Which of 17 crystals that contain copper has a maximum zone-centre phonon frequency without LO shift of 421.7 cm⁻¹, within 9.0 cm⁻¹? The maximum zone-centre phonon frequency without LO shift is calculated for one candidate at a time, with PET-OMAD-S in UPET.

Earlier calculations provide the mean nearest-neighbour distance of all candidates. They are collected in the table below.

```
candidate,structure,mean nearest-neighbour distance (Å)
KCu2BN2,I4/mmm,1.85
La2Cu2SnPb,P-6m2,2.88
Al4CuAu,I422,2.61
TaCu2Ir,P4/mmm,2.63
CuInS2,R-3m,2.23
K3Cu3Sb2,R-3m,2.90
TiCuIrW,P4mm,2.60
Al2CuRu,P4/mmm,2.56
TaCu3Se4,P-43m,2.43
TiAlCuIr,F-43m,2.61
Zn2AlCuS4,I-42m,2.28
InCu3,Cu3Au type,2.68
AlCuRu,half-Heusler,2.43
Al3Cu2,P-3m1,2.46
ZnAl4Cu,I422,2.56
Cu5AuSn2,Amm2,2.63
SrCuSeF,P4/nmm,2.47
```

The search was guided by earlier results for crystals that contain copper. In these, the maximum zone-centre phonon frequency without LO shift is mostly lower where the mean nearest-neighbour distance is larger.

1. The search starts with Al3Cu2. The result is 342.6 cm⁻¹.
2. The result is too low. The next crystal, TaCu3Se4, has a smaller mean nearest-neighbour distance of 2.43 Å. It yields 271.4 cm⁻¹.
3. Contrary to the rule of thumb, TaCu3Se4 gives a result further from the target. The mean nearest-neighbour distance does not account for everything. The search continues. We are below the target. The next crystal, Zn2AlCuS4, has a smaller mean nearest-neighbour distance (2.28 Å) and gives 425.9 cm⁻¹.

This crystal is the one sought. The search needed three runs in total.